### Matching a required electron mean free path at 300 K within a set of crystals that contain rhodium

Using r2SCAN in the unnamed code, the electron mean free path at 300 K is calculated for one candidate after another, in order to find which of 14 crystals that contain rhodium reaches 30 nm within 1 nm. The values of Fermi velocity from earlier calculations are collected in the following table.

```
candidate     structure  mean Fermi velocity (×10⁵ m/s)
TaAl2Rh          P4/mmm                             5.3
NbRh3        Cu3Au type                             5.5
Cu2Rh         CdI2 type                             3.8
Al2CuRh          P4/mmm                             7.4
TiNbRhMo          F-43m                             3.6
PtRhSi     half-Heusler                             9.3
TiAlCuRh          F-43m                             3.1
Pt3Rh              Cmmm                             3.4
RhW              P4/mmm                             7.9
TiAl2Rh          P4/mmm                             4.0
Rh2P       antifluorite                             9.1
TiRh3        Cu3Au type                             4.4
NbRhIr2          P4/mmm                             6.4
NbCo2Rh          P4/mmm                             3.5
```

Since earlier results for crystals that contain rhodium show that a higher Fermi velocity mostly accompanies a longer electron mean free path at 300 K, this relation serves as a guide in choosing among the candidates. Starting with Rh2P, the calculated electron mean free path at 300 K is 25 nm. The value is too low. Taking PtRhSi next, whose Fermi velocity is 9.3 ×10⁵ m/s and thus higher, gives 29 nm. This lies within the tolerance, and the crystal is accordingly the one sought.